## Required strain along [001] under uniaxial stress for a given transverse strain of GeO2 (rutile)

The question is at which strain along [001] under uniaxial stress the transverse strain of GeO2 (rutile) reaches 0.23 %, within 0.04 %. I answer it with rigid-ion Morse calculations in LAMMPS 22 Jul 2025. I can run the calculation at -1.5, -0.75, +0.75 and +1.5 % and at no other setting.

The first run, at +0.75 %, gives -0.22 %. It is known that a crystal that is stretched in one direction usually shrinks across it. The value I have is too low, so I stepped to -0.75 % on the appropriate side and obtained 0.22 %. This value is acceptable, and I stopped the search.